# Density among crystals of space group P3m1

The question here is which of 15 crystals of space group P3m1 reaches a density of 6.1 g/cm³, give or take 0.2 g/cm³. We calculated the density one candidate at a time, using LDA in SIESTA 5.4.2. We already have the mean atomic mass for all candidates. It is given in the following table.

```
candidate    mean atomic mass (u)
Pt3TeSe5                      123
TaWCN                          98
TaMo3Te7Se                    120
Cr2WMoN4                       55
SiSn3C2                        68
Si3Ge4Sn                       62
SiGe5Sn2                       79
ZnSiSb2                        84
ZrWSeS3                        75
Al2AsP                         40
SbAs5Te7Se2                   103
GaInP2                         62
ReSnSe2S2                      88
VGe2Sb                         79
ZrW2S6                         72
```

Our choice was guided by earlier results for crystals of space group P3m1, where those with a higher mean atomic mass mostly also have a higher density.

For ZrW2S6, our first candidate, we get a density of 6.8 g/cm³. This is too high, so next we tried a crystal with a lower mean atomic mass: SiSn3C2, whose mean atomic mass is 68 u. It gives 6.1 g/cm³. Since this is within the tolerance of the target, we can stop here.